Finding a crystal with a given mean nearest-neighbour distance among crystals that contain indium

The question is which of 11 crystals that contain indium has a mean nearest-neighbour distance of 2.292 Å, within 0.030 Å. It is answered by calculating the mean nearest-neighbour distance of the candidates one by one, with SevenNet-l3i5 in SevenNet 0.13.0.

The following table lists the mean atomic mass of each candidate, which is already known.

| candidate | structure | mean atomic mass (u) |
|---|---|---|
| Ga2In2Sb3P | R3m | 96 |
| Sc3AlIn2N6 | Pmm2 | 40 |
| ZnIn2SnO6 | R-3 | 51 |
| Ga3InAs3P | Pm | 72 |
| Ga2In3Sb3As2 | Cm | 100 |
| LaScAlInO6 | I-4 | 42 |
| La2ScIn9 | P-3m1 | 113 |
| In8CdPt | C222 | 123 |
| ZnAlInO4 | R3m | 39 |
| Lu3In2N5 | C2/m | 82 |
| In2Ni3Cu | P-6m2 | 78 |

For crystals that contain indium, the mean atomic mass and the mean nearest-neighbour distance have mostly risen together in earlier results: a higher mean atomic mass went with a larger mean nearest-neighbour distance. The next candidate is chosen on this basis.

1. The search is started with In2Ni3Cu. Its mean nearest-neighbour distance comes out as 2.518 Å.
2. A lower mean atomic mass should bring the value down, so ZnIn2SnO6 is chosen, with 51 u. Its result is 2.114 Å.
3. The next candidate is chosen with a straight line through the last two results, which meets the target at a mean atomic mass of about 63 u. This is closest to Ga3InAs3P (72 u), which gives 2.464 Å.

Here a search is seen to end without a result. The guiding rule and the values obtained so far suggest that the wanted mean atomic mass lies between 51 u and 72 u. However, no remaining candidate has a mean atomic mass in this window, so no further run is made. The closest value, 2.464 Å, belongs to Ga3InAs3P.